Which number of layers gives WSe2 (P6_3/mmc) a band gap of 1.00 eV, to within 0.03 eV? Runs with PBE+D3(BJ) in VASP 6.6.1 settle the question. Only the settings 1, 2, 3 and 4 layers are available for runs.

You start at 3 layers and obtain 1.08 eV. The value is above the target. A single run gives no direction, so you try 2 layers next and get 1.26 eV.

That step made things worse, so you turn back and try 4 layers, which yields 1.01 eV. That meets the target within the tolerance. The search ends here, after three runs.